Goal: a density of 12.47 g/cm³ for Co3Ru3WMo (P-6m2), within 0.04 g/cm³, by adjusting the pressure. Calculations: PBE, VASP. I have 0, 5, 10 and 20 GPa to choose from when setting up runs, and nothing in between.

I started at 0 GPa, which gives 12.09 g/cm³.

The result so far is too low. Since pressure raises the density, I moved to 10 GPa, which gives 12.49 g/cm³.

The target of 12.47 g/cm³ is met within the tolerance, and the search stops.

For exactly 12.47 g/cm³, interpolation between the runs gives about 9.50 GPa.